Here, mBJ calculations in VASP 6.6.1 locate the biaxial strain in the (001) plane that gives Si3SnO8 (C2) a band gap of 5.67 eV to within 0.01 eV. The calculations use crystal structures relaxed beforehand with another method, PBEsol. Only the settings -3.6, -2.4, -1.2 and 0 % are available for this search.

The initial setting is -3.6 %, and the result is 5.60 eV. The opening run takes the outermost setting and falls short of the target. No setting lies further out, so the next candidate is -1.2 %. It gives 5.70 eV. A linear estimate from the last two runs puts the target near -1.9 %. The run at -2.4 %, the closest setting available, gives 5.65 eV. The settings -2.4 % and -1.2 % are neighbours, and the target of 5.67 eV lies between their results, but neither result falls within the tolerance. The closest is -2.4 %, with 5.65 eV. A straight line between the two results reaches the target at about -1.9 %.